Which of 11 sheets that contain iodine reaches an ionisation energy of 5.09 eV, within 0.05 eV? To answer this, the ionisation energy is computed with PBE+D3(BJ) in GPAW 26.7.0 for one candidate at a time.

Each candidate's band gap has been calculated before, and the table below summarizes these results.

```
candidate,form,band gap (eV)
HgI2,3 layers,1.371
BiI3,single layer,2.556
NiI2,2 layers,0.173
CuAgI2,single layer,1.688
SnPbI6,2 layers,0.723
NaGeI3,single layer,2.810
MgZnI4,single layer,2.086
BiIO,3 layers,1.550
TeI,2 layers,0.687
CdPbI4,2 layers,2.161
Cd2I3Cl,single layer,2.253
```

Since, among sheets that contain iodine, the ionisation energy has mostly been higher where the band gap is larger, the workflow takes this into account when choosing the next candidate.

For MgZnI4, the first crystal calculated, the ionisation energy is 6.20 eV. With the last result too high, NiI2 is chosen next for its smaller band gap of 0.173 eV. Its calculation gives 5.09 eV. Since the result lies within the tolerance around the target of 5.09 eV, this crystal is the one sought, and the search is complete.